Question: which of 12 crystals that contain phosphorus has a volume per atom of 26.0 Å³, within 0.5 Å³? We calculate the volume per atom one candidate at a time, using PET-OMAD-S in UPET 0.3.1.

The table below gives the known mean atomic mass of each candidate.

| candidate | mean atomic mass (u) |
|---|---|
| Al2GaAsP2 (Imm2) | 43 |
| AlGaIn4As5P (Cm) | 80 |
| AlInSbP (Pmm2) | 74 |
| Ga2InSbP2 (P3m1) | 73 |
| GaInAsP (P3m1) | 73 |
| GaBPN (P3m1) | 31 |
| In5AsP4 (Cm) | 77 |
| GaIn6As2P5 (I4mm) | 76 |
| SrRh2P2 (I4/mmm) | 71 |
| B5SbAs2P2 (R3m) | 39 |
| AlIn5Sb4P2 (P3m1) | 96 |
| Y2GaP3 (P-6m2) | 57 |

The choice is guided by earlier results for crystals that contain phosphorus. They show that a higher mean atomic mass mostly comes with a larger volume per atom.

First up is Ga2InSbP2, with a volume per atom of 24.3 Å³. Below target. The next choice is AlGaIn4As5P, with a higher mean atomic mass of 80 u. Its result is 25.9 Å³. This crystal meets the target of 26.0 Å³ within the tolerance. We stop here, after two runs.